### Finding the thickness of a film with (11-20) faces at which AlNiCu2 (P3m1) reaches a target surface energy

Here the thickness of a film with (11-20) faces is varied until the surface energy of AlNiCu2 (P3m1) comes to 1.567 J/m², allowing 0.005 J/m² either way. Each run is a PBE calculation in CP2K. The set of settings is fixed at 4, 5.3, 6.7 and 8 Å, and runs outside that set are not possible.

The first run, at 8 Å, gives 1.459 J/m². The first run used a setting at one end of the range, and its value came out too low. That leaves only the settings on one side, so the next run uses 6.7 Å. It gives 1.468 J/m². The result moved toward the target but did not reach it. A run further along, at 5.3 Å, gives 1.472 J/m². The last step went the right way but not far enough, so the next run is at 4 Å, further on. It gives 1.564 J/m². This result is close enough to 1.567 J/m², and the search ends after four runs.